Our question is simple to state: what strain along [0001] under uniaxial stress brings the mean nearest-neighbour distance of GaN (wurtzite) to 1.928 Å, to within 0.001 Å? Calculations with PBEsol in VASP will tell us. Runs are available at -3, -2, -1 and 0 % and at no other settings.

To begin, we try −1 %. The result is 1.943 Å.

The value so far is too high. We know that stretching a crystal usually moves its atoms apart, so the next setting to try is −3 %. It gives 1.928 Å.

That is within the tolerance, and no further runs are needed.